The pressure is sought at which the lattice parameter b of Ge2CO6 (C222) reaches 8.5044 Å, within 0.0060 Å. This is answered by calculations with PBE in the unnamed code. The runs are limited to 0, 2.5, 5 and 7.5 GPa.

The first run is made at 0 GPa. It gives 8.5887 Å.
5 GPa is chosen next. The reason is that the current value is too high and pressure usually shortens the lattice parameters. The run at 5 GPa gives 8.5063 Å.
The target of 8.5044 Å is therefore reached within the tolerance. The search stops here.